# Electron affinity across films that contain cadmium: search for a target value

This search looks for a crystal with an electron affinity of 4.6 eV, within 0.1 eV, among 12 films that contain cadmium. Each candidate in turn gets a PBEsol calculation in VASP. Earlier calculations provide the following values of the mean nearest-neighbour distance for the candidates.

```
candidate           crystal structure                    film  mean nearest-neighbour distance (Å)
Cd2PI(11-20)                     P3m1                   6.5 Å                               2.5569
CaCd2Sb2(0001)                      –  8 Å, Cd at the surface                               2.8453
Cd2TeSe(100)                   Pmn2_1                   6.7 Å                               2.6398
MgCdSe2(110)                    I-42d                   8.5 Å                               2.5450
Zn3CdO4(010)                       Cm                   6.6 Å                               1.9364
ZnCd2Te2Se(11-20)                P3m1                   4.4 Å                               2.5731
CdSe(110)                           –  9 Å, Se at the surface                               2.5901
Zn4CdTe2Se3(11-20)                R3m                   6.2 Å                               2.4794
CdHgS2(100)                    Pmn2_1                   8.3 Å                               2.4768
KCdSb(100)                     P4/nmm                  14.4 Å                               3.0822
CdSiP2(11-20)                       –   8 Å, P at the surface                               2.2720
CdAs(010)                        Pbca                   7.8 Å                               2.5539
```

The search draws on earlier results for films that contain cadmium, which show that a larger mean nearest-neighbour distance mostly comes with a smaller electron affinity. A calculation on Cd2TeSe(100) opens the search and returns 3.9 eV. To bring the result up toward the target, we choose a smaller mean nearest-neighbour distance: CdSiP2(11-20) with 2.2720 Å, giving 4.7 eV. That identifies the crystal in question, which ends the search after two runs.